For ZrO2 (P2_1/c), I need the pressure that brings the volume per atom to 10.975 Å³, within 0.040 Å³. The runs use rigid-ion Morse in LAMMPS. The available settings are 0, 4, 8, 12 and 16 GPa, and nothing in between.

At 0 GPa the result is 11.798 Å³.

I need to correct a value that is too high. Given that pressure lowers the volume per atom, the setting to try is 4 GPa. It yields 11.542 Å³.

From a straight line through the last two runs: about 12.9 GPa. Next run at 12 GPa, the closest I can use. Result: 11.139 Å³.

The last two points, joined by a straight line, put the target near 15.3 GPa. Closest available: 16 GPa. It gives 10.968 Å³.

This result is within the tolerance, so no further runs are needed.